The task is to find the biaxial strain in the (0001) plane that gives ZnSiN2 (P3m1) a density of 4.51 g/cm³, to within 0.01 g/cm³. The density is calculated with PBE in VASP. The settings open to calculation are -1.2, 0, +1.2 and +2.4 %.

The first run, at 0 %, gives 4.68 g/cm³. The value so far is too high. It is known that stretching a crystal usually lowers its density. The next setting is therefore +1.2 %, on the side this points to. It gives 4.59 g/cm³. A linear estimate from the last two runs puts the target near +2.3 %. We run at +2.4 %, the closest available setting, and obtain 4.51 g/cm³. This value is close enough to the target of 4.51 g/cm³. No further run is needed.